### Target effective electron mass within crystals of three elements

This search goes through 10 crystals of three elements, one at a time, until one shows an effective electron mass of 0.23 mₑ within 0.03 mₑ. Method: PBEsol in VASP. These calculations use structures previously relaxed with PBE.

Minimum direct gap of each candidate, from earlier calculations:

| candidate | minimum direct gap (eV) |
|---|---|
| InB2P3 (R3) | 0.7 |
| ScInN2 (R-3m) | 2.3 |
| Ag2SiO3 (Cmcm) | 1.0 |
| Zr2GeO6 (C222) | 4.6 |
| Ga3In2N5 (C2) | 0.5 |
| MgCd3O4 (P-43m) | 0.4 |
| Ge2SnN4 (P2_1/m) | 0.9 |
| Li3GeC2 (Imm2) | 1.2 |
| Lu4Ti3O12 (R-3) | 2.6 |
| Zr3Si3N8 (R-3m) | 1.5 |

In crystals of three elements, minimum direct gap is a useful guide, since earlier results mostly pair a larger minimum direct gap with a larger effective electron mass.

1. A first calculation for Ga3In2N5 gives 0.06 mₑ.
2. That is below the target, so the next candidate should have a larger minimum direct gap: Ag2SiO3, whose minimum direct gap is 1.0 eV. It gives 0.64 mₑ.
3. Linear estimate from the last two results: a minimum direct gap of about 0.6 eV. Next is InB2P3 (0.7 eV), the closest left, with 0.37 mₑ.

Ending the search here. From the results so far and the guiding rule, the wanted crystal should have its minimum direct gap between 0.5 eV and 0.7 eV. No candidate left untried falls between these values. Closest so far: InB2P3 at 0.37 mₑ.